# Locating the target density of states near the Fermi level in a screen of films with (110) faces that contain tantalum

Which of 13 films with (110) faces that contain tantalum has a density of states near the Fermi level of 1.26 states/eV per atom, within 0.04 states/eV per atom? We calculate the density of states near the Fermi level for one candidate at a time, with PBEsol in Quantum ESPRESSO.

Earlier calculations have already provided the mean nearest-neighbour distance of every candidate:

| candidate | crystal structure | film | mean nearest-neighbour distance (Å) |
|---|---|---|---|
| Ta2NbRu3(110) | P4/mmm | 6.4 Å | 2.630 |
| TiTaO4(110) | I4_1md | 4.7 Å | 1.890 |
| Ta2W(110) | – | 14 Å, W at the surface | 2.715 |
| Zr4TaC5(110) | I4/mmm | 4.6 Å | 2.195 |
| TaMn2Al(110) | Heusler | 6.3 Å | 2.537 |
| Ta2AlCu(110) | Pmmm | 9.2 Å | 2.694 |
| ZrTaCN(110) | P4/mmm | 6.7 Å | 2.181 |
| TaAlRu2(110) | Heusler | 4.3 Å | 2.516 |
| Ta(110) | bcc | 16.3 Å | 2.794 |
| TaNbRu2(110) | P4/mmm | 8.6 Å | 2.626 |
| HfTa2C3(110) | I4/mmm | 9.0 Å | 2.155 |
| TaNiSi(110) | half-Heusler | 6.0 Å | 2.369 |
| TaNbC2(110) | P4/mmm | 11.1 Å | 2.167 |

Earlier results for films with (110) faces that contain tantalum show that those with a larger mean nearest-neighbour distance mostly have a higher density of states near the Fermi level. This guides the choice.

1. The first calculation, for HfTa2C3(110), gives 0.22 states/eV per atom.
2. Below target. The next candidate, Ta(110), has a larger mean nearest-neighbour distance of 2.794 Å and gives 1.27 states/eV per atom.

This is the crystal that was looked for, and the search ends.